**Worked exercise: searching crystals that contain antimony for a given density**

Among 9 crystals that contain antimony, one with a density of 17.293 g/cm³, within 0.200 g/cm³, is to be found. Candidates are calculated one by one with PBE in VASP.

The table below lists the candidates with their mean atomic mass, which is already known.

| candidate | mean atomic mass (u) |
|---|---|
| HgSbS2 (R-3m) | 96.6 |
| AlInSbAs (P222_1) | 84.6 |
| InPt6Sb (P4/mmm) | 175.9 |
| Ga2BSbP2 (P3m1) | 55.7 |
| Al3In3Sb4AsP (Cm) | 84.9 |
| LaSbO3 (P2_1/m) | 61.7 |
| In5SbAs2P2 (R3m) | 90.8 |
| NiSb (NiAs type) | 90.2 |
| Al3Sb2As3P2 (R3m) | 61.1 |

For crystals that contain antimony, earlier results suggest that the density tends to be higher when the mean atomic mass is higher. We let this guide the search. The first candidate is LaSbO3, and its density comes out as 6.208 g/cm³. The result is below the target. The next candidate should have a higher mean atomic mass, so we take HgSbS2 (96.6 u) and obtain 6.727 g/cm³. Since the value is too low, we look for a higher mean atomic mass. InPt6Sb, at 175.9 u, gives 17.417 g/cm³. Since this crystal meets the target, the search is finished after three runs.